# Search of crystals that contain indium for a set value of volume per atom

Calculations with r2SCAN in VASP 6.6.1 are used to find, among 10 crystals that contain indium, one whose volume per atom is 11.926 Å³ within 0.500 Å³. Candidates are taken one at a time.

The mean atomic mass of each candidate is already known and is listed below.

| candidate | structure | mean atomic mass (u) |
|---|---|---|
| AlIn3N4 | P6_3mc | 53.4 |
| Ga3InO6 | Cm | 42.0 |
| MgGaIn2 | I-4m2 | 80.9 |
| GaIn3Se4 | I-42m | 91.3 |
| ScAl2InN4 | P4/mmm | 33.7 |
| ScGaIn2N4 | R3m | 50.0 |
| InRuPb | Imma | 141.0 |
| YInN2 | P2_1/m | 57.9 |
| Y3InN4 | C2/m | 54.7 |
| Sc3Ga2InN6 | C2 | 39.4 |

For crystals that contain indium, previous results indicate that the mean atomic mass and the volume per atom tend to rise together, a higher mean atomic mass mostly accompanying a larger volume per atom. The next candidate is chosen with this in mind. The first candidate is Y3InN4, with a volume per atom of 14.192 Å³. Since the result exceeds the target, Ga3InO6 is chosen next for its lower mean atomic mass of 42.0 u. Its value is 11.715 Å³. The search therefore ends here, after two runs, with this crystal as the answer.